I searched for the biaxial strain in the (001) plane at which the maximum zone-centre phonon frequency without LO shift of CoSi2 (fluorite) comes to 362 cm⁻¹, with a tolerance of 3 cm⁻¹, running PBEsol in VASP 6.6.1. Runs are only possible at -4.5, -3, -1.5 and 0 %, so I'll stick to those.

My first run was at 0 %, which gives 345 cm⁻¹. A run at one limit of the range gave a value that is too low. The search can only move inward from there. Next comes -1.5 %, with a result of 361 cm⁻¹. This is close enough to 362 cm⁻¹, so no further runs were needed.